This search concerns V2CoNiSi8 (R3m) and its volume per atom. The target is 14.515 Å³, with a tolerance of 0.030 Å³. The setting to vary is the biaxial strain in the (0001) plane, and the runs use PBE in VASP. The only settings that can be computed are -1, 0, +1 and +2 %.

A first calculation at -1 % yields 13.890 Å³.
At this point the value is too low. The relevant fact is that stretching a crystal usually gives it more volume. This points to 0 % as the next setting. The run gives 14.095 Å³.
The last two runs define a straight line. That line meets the target at about +2.0 %. The next run is at the nearest available setting, +2 %, and gives 14.509 Å³.
This value is close enough to 14.515 Å³. The search ends after three runs.

The following table collects every run described so far. The rows follow the order of the calculations.

```
strain (%)  volume per atom (Å³)
-1                        13.890
0                         14.095
2                         14.509
```